The aim is to find the biaxial strain in the (001) plane at which the mean nearest-neighbour distance of TiSi2 (Fddd) reaches 2.545 Å, to within 0.001 Å. The mean nearest-neighbour distance is calculated with PBE in VASP. Calculations are available only at the following settings: -1, 0, +1 and +2 %.

The first run, at +2 %, gives 2.548 Å.

The next run uses +1 % and gives 2.545 Å. This choice follows from the value so far being too high, since stretching a crystal usually moves its atoms apart. That is close enough to 2.545 Å, and no further runs are made. In total two runs were needed.